Screening crystals of space group I-4m2 for a specified density

The aim here is to identify, among 11 crystals of space group I-4m2, a crystal whose density equals 3.337 g/cm³ within 0.100 g/cm³. Candidates are calculated one after another with PET-OMat-S in UPET 0.3.1. Each candidate is listed below with its mean atomic mass, which does not need to be calculated.

```
candidate,mean atomic mass (u)
Al2InAs3,65.6
LiCuAgS2,48.5
Al3SbAs2,58.8
Ba2TiMnSb4,108.1
La2H2C,58.4
ScGaIn2N4,50.0
In2GeS4,61.5
GaGeBiSe4,95.3
MgHg4Se5,122.2
Al5As2P3,37.8
Al2Ga3P5,41.8
```

Among crystals of space group I-4m2, a higher mean atomic mass has in earlier results mostly gone together with a higher density. The search draws on this tendency.

The search begins with MgHg4Se5, whose density is calculated to be 6.762 g/cm³.

Since the value exceeds the target, the next candidate should have a lower mean atomic mass. The choice falls on La2H2C (58.4 u), which gives 3.696 g/cm³.

A straight line through the preceding two results meets the target at a mean atomic mass of approximately 50.9 u. The candidate closest to this is ScGaIn2N4, with 50.0 u, and it yields 6.945 g/cm³.

The result for ScGaIn2N4 has moved away from the target, contrary to the rule of thumb, which indicates that the mean atomic mass is not the only factor involved. The search nonetheless continues. Being too high, this value points to a crystal with a lower mean atomic mass. Al5As2P3, with 37.8 u, is calculated next and gives 2.865 g/cm³.

On a linear estimate, the target should be met at a mean atomic mass near 39.2 u. Al2Ga3P5, with a mean atomic mass of 41.8 u, is the nearest of the remaining crystals and gives 3.326 g/cm³.

This crystal thus satisfies the criterion, and the search ends here.